# Searching among point defects in crystals that contain titanium for a chosen substitution energy

The target is a substitution energy of 4.11 eV, with a tolerance of 0.20 eV, and the candidates are 13 point defects in crystals that contain titanium. Their substitution energy is calculated one by one with r2SCAN in the unnamed plane-wave code.

Earlier calculations provide the change in volume per atom of each candidate, and the table below summarises them.

```
candidate,crystal structure,defect,change in volume (%)
Ti6C5N,C2/m,"O-doped, cell of 36 atoms",-0.226
ZrTi3Si8,Amm2,"Ga-doped, cell of 36 atoms",0.356
TiN,I4/mmm,"S-doped, +0.75% biaxial strain in the (001) plane, cell of 32 atoms",1.824
Ti2GaN,P6_3/mmc,"Ge-doped, cell of 32 atoms",-0.268
TiS,WC type,"P-doped, cell of 54 atoms",0.200
Ti5Ni4P4,I4/m,"Pt-doped, cell of 26 atoms",2.023
Ti5Al2C3,R-3m,"Si-doped, cell of 40 atoms",-0.825
TiNb2N3,Cmcm,"V-doped, cell of 24 atoms",-0.712
TiCoSi,P-62m,"Nb-doped, cell of 27 atoms",0.443
Ti5Ga4,P6_3/mcm,"Pb-doped, cell of 36 atoms",1.977
TiO2,Pnma,"Se-doped, cell of 24 atoms",8.087
Ti6CN5,C2/m,"P-doped, cell of 24 atoms",4.987
Ti3Ta3Al2C4,P3m1,"Zr-doped, cell of 48 atoms",0.996
```

Earlier results for point defects in crystals that contain titanium indicate that a larger change in volume per atom mostly goes together with a higher substitution energy. The choice of candidates was based on this.

Starting with Ga-doped ZrTi3Si8, the calculated substitution energy is -0.07 eV. With the result too low, P-doped Ti6CN5 is chosen next for its larger change in volume per atom of 4.987 %. It gives 4.11 eV. This value meets the target within the tolerance, so this crystal is the one being looked for.